## Searching among crystals of two elements for a crystal with a given refractive index

Question: which of these 14 crystals of two elements reaches a refractive index of 2.14, within 0.04? I answer it by calculating candidates one by one with PBEsol in Quantum ESPRESSO.

Earlier calculations give the minimum direct gap of each candidate, as listed below.

```
candidate,minimum direct gap (eV)
CaTe (rock salt),2.451
ZrO2 (rutile),3.608
HfO2 (P4_2/mnm),3.924
Sc2O3 (R-3c),4.306
Rb2Te (antifluorite),2.142
BeO (rock salt),8.755
WN2 (P6_3/mmc),1.750
CsF (rock salt),5.638
NaN3 (C2/m),4.344
SrS (rock salt),2.771
BaS (P6_3/mmc),2.476
P3N5 (Imm2),3.167
LiI (rock salt),4.350
RbI (rock salt),3.793
```

Among crystals of two elements, a larger minimum direct gap has mostly gone with a lower refractive index in earlier results, and this guides my choice.

I begin with CaTe and get a refractive index of 2.64.

The value is too high, so the next candidate is HfO2, with a larger minimum direct gap of 3.924 eV. It yields 2.16.

With this I have found the crystal for the target of 2.14 after two runs.